The Debye temperature of BN (wurtzite) is calculated at several values of pressure with PBEsol in Quantum ESPRESSO, until it reaches 1938.73 K to within 2.00 K. The settings open to calculation are limited to 0, 2.5, 5, 7.5 and 10 GPa.

A first run at 7.5 GPa yields 1930.04 K.

Too low, but with only one point the direction is unclear. A second run at 2.5 GPa gives 1913.06 K.

A straight line through the last two runs reaches the target at about 10.1 GPa. The nearest available setting is 10 GPa, which gives 1938.32 K.

That is close enough to the target of 1938.73 K, and the search stops after three runs.